Runs with CHGNet 0.3.0 in the chgnet package are used to find a crystal with a volume per atom of 10.6 Å³, within 0.5 Å³. There are 10 crystals of three elements to choose from, and they are calculated one at a time. Each candidate appears below with its known mean atomic mass.

```
candidate  structure  mean atomic mass (u)
Mg2CdO3           Cm                  34.8
Si3SnO8         P2/m                  27.6
In2PN           P3m1                  68.7
Ca2PdO3         Immm                  39.1
MgTi2O5         Cmcm                  25.0
NaRhO2          R-3m                  39.5
Ti3V2Si3    P6_3/mcm                  41.2
Ti3VO6            R3                  29.1
SrCu2Sb2      P4/nmm                  91.6
GdInAu         P-62m                 156.3
```

The choice of candidates is guided by earlier results. For crystals of three elements, those with a higher mean atomic mass mostly have a larger volume per atom. The search starts with SrCu2Sb2. The result is 22.8 Å³. The value is above the target. The next candidate should have a lower mean atomic mass. Si3SnO8 has 27.6 u, and it gives 9.0 Å³. A linear estimate from the last two results gives a mean atomic mass of about 35.0 u. The closest remaining candidate is Mg2CdO3, with 34.8 u. Its result is 13.9 Å³. The target is lower than this. A lower mean atomic mass is needed. Ti3VO6, with 29.1 u, yields 10.7 Å³. The tolerance is met. The search ends after four runs.